### How to tune the maximum zone-centre phonon frequency without LO shift of BN (P-6m2) through the biaxial strain in the (0001) plane

Here we search for the biaxial strain in the (0001) plane that gives BN (P-6m2) a maximum zone-centre phonon frequency without LO shift of 1535.01 cm⁻¹, to within 7.00 cm⁻¹. The calculations are done with LDA, using CP2K. To answer this, we work with a short list of settings: -2.4, -1.6, -0.8 and 0 %. No other settings can be used for the runs.

The first run, at 0 %, gives 1397.08 cm⁻¹.

With −1.6 %, the next run gives 1488.30 cm⁻¹. We chose this setting because the first run, made at one end of the range, gave a value that was too low, which leaves only the settings on one side.

The last two runs define a straight line, and that line reaches the target near −2.42 %. The closest setting on offer is −2.4 %. It gives 1535.47 cm⁻¹.

Because this is within the tolerance, the search is finished after three runs.